Which of 15 crystals of three elements has an elastic constant C33 of 135 GPa, within 20 GPa? The elastic constant C33 is calculated for one candidate at a time. The calculations use PBE in the unnamed plane-wave code.

The volume per atom of every candidate is known from earlier calculations. Here they are.

| candidate | structure | volume per atom (Å³) |
|---|---|---|
| HfTaC2 | P4/mmm | 11.81 |
| Sc2CN | R-3m | 12.16 |
| Rb5AgSe3 | P-62m | 42.58 |
| Ba3V2O7 | I4/mmm | 14.01 |
| GaAlN2 | P-4m2 | 11.20 |
| LiY6Al | P-6m2 | 28.36 |
| In2MoO6 | P4_2/mnm | 12.72 |
| AgPtSn2 | P-3m1 | 22.46 |
| NbMoN2 | P3m1 | 10.50 |
| TlBiTe2 | R-3m | 36.30 |
| KNbO3 | R3m | 13.42 |
| ZnNiSn2 | P-3m1 | 19.75 |
| Al3BiO6 | R3 | 10.30 |
| ScInN2 | P4/nmm | 12.28 |
| AlNi6Sn2 | P-62m | 13.60 |

Among crystals of three elements, a larger volume per atom mostly goes with a lower elastic constant C33. Earlier results show this. We use it to pick the next candidate.

In2MoO6 is calculated first. The result is 332 GPa.

The result is above the target. A crystal with a larger volume per atom is needed. ZnNiSn2 has a volume per atom of 19.75 Å³, and it gives 133 GPa.

This crystal meets the target of 135 GPa. The search is complete.